### Search for the biaxial strain in the (001) plane that gives CdGeP2 (I-42d) a target in-plane stress

The question is at which biaxial strain in the (001) plane the in-plane stress of CdGeP2 (I-42d) reaches 0.51 GPa, within 0.10 GPa. Calculations with r2SCAN in the unnamed code answer it. No runs can be made at settings other than -1, -0.5, +0.5 and +1 %.

A first run at +1 % gives 0.95 GPa. The last result was too high. It follows from physics that more stretching needs more tensile stress. The search accordingly proceeds to +0.5 %. The run gives 0.48 GPa. The tolerance is met. The search concludes with two runs in total.